Task: find the pressure at which the lattice parameter a of ZrMo2 (cubic Laves) reaches 7.529 Å, within 0.005 Å. Calculations use EAM in LAMMPS. The search is confined to 0, 2.5, 5 and 10 GPa, since runs are possible at these settings only.

The first run, at 0 GPa, gives 7.572 Å. Status: the value is too high. It is known that pressure usually shortens the lattice parameters. Setting 5 GPa lies on the side this indicates, and its result is 7.517 Å. The target lies between the results at 0 GPa and 5 GPa. The next run, at 2.5 GPa, gives 7.544 Å. No available setting meets the target. Settings 2.5 GPa and 5 GPa are adjacent and bracket 7.529 Å, yet both miss it by more than the tolerance. Closest result: 5 GPa, with 7.517 Å. A straight line between the two results crosses the target near 3.9 GPa.